## Share of Pd replaced by Au needed for a given entropy at 298 K in Pd (fcc)

At which share of Pd replaced by Au does the entropy at 298 K of Pd (fcc) reach 44 J/(K·mol of atoms), within 1 J/(K·mol of atoms)? Calculations with PBEsol in VASP answer this. Runs are possible only at 0, 25, 50, 75 and 100 %.

A run at 0 % comes first. It gives 36 J/(K·mol of atoms).

The first run sat at the edge of the available settings. Its value came out too low. All remaining candidates lie on one side, and 25 % is next. It yields 38 J/(K·mol of atoms).

A straight line through the two latest points suggests 100 %. Running at 100 %, as close as the settings allow, gives 48 J/(K·mol of atoms).

Drawing a straight line through the last two results gives about 70 %. The nearest setting we can use is 75 %. There the value is 44 J/(K·mol of atoms).

This result meets the target. The search stops after four runs.